Which of 11 crystals of space group Pm has a minimum direct gap of 1.656 eV, within 0.200 eV? To find out, the minimum direct gap is calculated with HSE06@PBE in GPAW 26.7.0, one candidate at a time. The geometry of each crystal came from an earlier relaxation with r2SCAN, a method other than the one used for the values here.

For every candidate, the mean atomic mass is known in advance and given in the following table.

```
candidate	mean atomic mass (u)
ZnAl2SiN4	25.4
La2Y2N3F3	55.5
TaNbO5	50.6
Mg3Zn2Cd3Te8	97.6
ZnCd2HgS4	77.4
La3YO6	60.2
Zn4Cd2SnPbTe8	114.6
LaLuY2O6	58.8
Zn3HgS4	65.6
Mg3Zn5Te8	88.8
ZnAl2GeN4	31.0
```

In earlier calculations on crystals of space group Pm, a higher mean atomic mass has mostly been accompanied by a smaller minimum direct gap, which gives the search a sensible direction.

The calculation begins with La2Y2N3F3 and returns 3.314 eV.

Since the value is above the target, the search moves to a crystal with a higher mean atomic mass, namely Mg3Zn5Te8 (88.8 u), which gives 2.325 eV.

A linear estimate places the target at a mean atomic mass of around 111.3 u, so the next candidate is Zn4Cd2SnPbTe8, whose mean atomic mass is 114.6 u. It gives 1.768 eV.

With that, the target of 1.656 eV is met within the tolerance, and the search has found its crystal after three runs.